# Setting the minimum direct gap of Hf2SiSnO8 (I-4m2) by adjusting the biaxial strain in the (100) plane

The task is to find the biaxial strain in the (100) plane at which Hf2SiSnO8 (I-4m2) has a minimum direct gap of 2.885 eV, to within 0.040 eV. The minimum direct gap is calculated with PBEsol in VASP. We are restricted to runs at 0, +1.5, +3 and +4.5 %.

A first run is made at 0 %, and it gives 3.469 eV. Next comes +3 %, which gives 2.971 eV. It is chosen because the first run, made at the extreme setting, gave a value that was too high, so only settings on the opposite side are left to try.

The last step went the right way but not far enough, so the next run is at +4.5 %, further on. It gives 2.759 eV. The search ends without a match. The results for +3 % and +4.5 %, which sit next to each other among the available settings, lie on either side of 2.885 eV, and neither is within the tolerance. The best of them is +3 % with 2.971 eV. A straight line between them meets the target near +3.6 %.

To close, the runs are gathered in one table, kept in the order in which they were made.

| strain (%) | minimum direct gap (eV) |
|---|---|
| 0 | 3.469 |
| 3 | 2.971 |
| 4.5 | 2.759 |